We determine the biaxial strain in the (001) plane for which the in-plane stress of Ga8SbAs6P (Pmm2) equals −2.124 GPa within 0.200 GPa, and we do so by running PET-OMAD-S calculations in UPET 0.3.1. For this question, the available settings are -2, -1, +1 and +2 %, and we cannot compute any values in between.

At +2 %, our first run yields 1.827 GPa. The current value is too high, and more stretching needs more tensile stress. The next setting is therefore +1 %. It returns 0.950 GPa. A straight line through the last two runs reaches the target at about −2.5 %. The nearest available setting is −2 %, which gives −2.094 GPa. Since the value is within the tolerance, the search ends.

Here are all the runs described above, listed from first to last:

```
strain (%)	in-plane stress (GPa)
2	1.827
1	0.950
-2	-2.094
```